Tuning the mean nearest-neighbour distance of Si3Ge (Cm) through the strain along [001] under uniaxial stress

We vary the strain along [001] under uniaxial stress for Si3Ge (Cm). The goal is a mean nearest-neighbour distance of 2.426 Å, within 0.001 Å. The calculations use GFN1-xTB in tblite. Only a fixed set of settings is available. These are -2, -1, 0, +1 and +2 %.

We start at 0 %. The result is 2.423 Å. So far the result is too low. Since stretching a crystal usually moves its atoms apart, we move to +1 %. The result is 2.426 Å. This value is close enough to the target. No further runs are needed.